Here's the question. We have 12 crystals of two elements. Which one has a Fermi velocity of 7.974 ×10⁵ m/s, within 0.300 ×10⁵ m/s? We calculate the Fermi velocity with revTPSS in VASP 6.6.1, one candidate at a time.

First, the volume per atom of each candidate. These come from earlier calculations.

```
candidate           volume per atom (Å³)
TiCu3 (Fm-3m)                       12.5
Ni3Si (Cu3Au type)                  10.3
PdPt (P4/mmm)                       14.8
PtGe (zinc blende)                  21.5
Fe3Si (Cu3Au type)                  11.0
FePt (CsCl type)                    13.8
LaZn (CsCl type)                    24.9
HfRu (CsCl type)                    16.5
TiMo (P4/mmm)                       16.0
GePb (zinc blende)                  32.3
MnFe (CsCl type)                    10.7
InSn (R-3m)                         25.9
```

We look at earlier results for crystals of two elements. Those with a larger volume per atom mostly show a higher Fermi velocity. So we choose with that in mind.

1. First candidate: TiMo. Result: 4.120 ×10⁵ m/s.
2. Below target. Next is LaZn, whose volume per atom is larger, at 24.9 Å³. We get 4.534 ×10⁵ m/s.
3. That's below the target. We go for a larger volume per atom: GePb, with 32.3 Å³. Result: 8.239 ×10⁵ m/s.

So this is the crystal we were looking for.